**Searching among crystals that contain carbon for a target density**

Which of 16 crystals that contain carbon has a density of 8.3 g/cm³, within 0.4 g/cm³? To answer this, the density was calculated one candidate at a time using PET-MAD-S 1.6 in UPET 0.3.1. The table below lists the known mean atomic mass of all the candidates.

```
candidate           mean atomic mass (u)
Ru2MoCN2 (P3m1)                     56.4
Al5PC3 (P6_3mc)                     22.4
Hf3CN2 (I4/mmm)                     95.9
TiTaVWC2 (Pm)                       81.3
Rb2PtC2 (P-3m1)                     78.0
Si7C (R3m)                          26.1
Ta4Nb4SiCN4 (C222)                  85.1
NbSi3Ge2C2 (P3m1)                   43.3
Na4ZrCO6 (C2)                       24.3
Ti2Ta2VC5 (R-3m)                    56.9
Ti6AlSiC4 (P-6m2)                   32.5
SiC3 (C2)                           16.0
Ta3MoC4 (Pm-3m)                     85.9
Hf6CN5 (P-3m1)                      96.1
In2CN (P4/mmm)                      63.9
Ru2SiC (P2_1)                       60.6
```

Since earlier results for crystals that contain carbon show that a higher mean atomic mass generally comes with a higher density, this was used as a guide in the search.

Starting with Ti6AlSiC4, the density comes out as 4.3 g/cm³.

Because the last result is too low, Ru2SiC was taken next, as its mean atomic mass of 60.6 u is higher, and the calculation gives 8.4 g/cm³.

As this falls within the allowed deviation from 8.3 g/cm³, this crystal is the one that was sought, and the search stopped here.